Which of 8 crystals of space group Pm that contain boron has a density of states near the Fermi level of 0.558 states/eV per atom, within 0.010 states/eV per atom? Calculations with PBEsol in CP2K, one candidate at a time, can find out. For every candidate, the mean atomic mass is known in advance, as follows.

```
candidate  mean atomic mass (u)
Fe3CoB4                   33.71
Fe3NiB4                   33.68
Co2NiPtB4                 51.86
CrCoNi2B4                 33.94
MnCo2NiB4                 34.34
Ga3BP2N2                  38.74
CrCo2NiB4                 33.97
Ga3BSb2N2                 61.44
```

Earlier results for crystals of space group Pm that contain boron show that those with a higher mean atomic mass mostly have a lower density of states near the Fermi level, which helps guide the choice.

To begin, CrCoNi2B4 is calculated. Its density of states near the Fermi level is 0.469 states/eV per atom.

Below the target, then. Next in line is Fe3NiB4, chosen for its lower mean atomic mass of 33.68 u, and it gives 0.564 states/eV per atom.

This crystal fits, and the search ends here.